## Finding the pressure at which ScInN2 (R-3m) reaches the wanted density

The task is to find the pressure giving ScInN2 (R-3m) a density of 6.69 g/cm³, to within 0.01 g/cm³. Runs are done with PBEsol in VASP 6.6.1. Runs are possible only at 0, 2, 4 and 8 GPa.

The first result, at 0 GPa, is 6.56 g/cm³.

The value so far is too low. Since pressure raises the density, the next run used 2 GPa, which gave 6.63 g/cm³.

A straight line through the last two results meets the target at about 3.7 GPa, so we run at the nearest available setting, 4 GPa, and get 6.69 g/cm³.

This meets the target: 4 GPa, with 6.69 g/cm³, after three runs.